TaNbP2 (Imm2): mean nearest-neighbour distance against thickness of a film with (010) faces

At which thickness of a film with (010) faces does the mean nearest-neighbour distance of TaNbP2 (Imm2) reach 2.4564 Å, to within 0.0010 Å? Calculations with PBEsol in VASP answer this. The choice is restricted to 5, 6.6, 8.3 and 10 Å.

Starting at 10 Å, the value comes out at 2.4612 Å.

Since the first run sat at the edge of the available settings and its value was too high, the remaining settings all lie on one side. Of these, 6.6 Å is tried next and gives 2.4404 Å.

The target lies between the results at 6.6 Å and 10 Å, so the next run is at 8.3 Å. It gives 2.4558 Å.

This lies close enough to the target of 2.4564 Å, and the search stops after three runs.

Summary of every run, earliest first.

```
thickness (Å)	mean nearest-neighbour distance (Å)
10	2.4612
6.6	2.4404
8.3	2.4558
```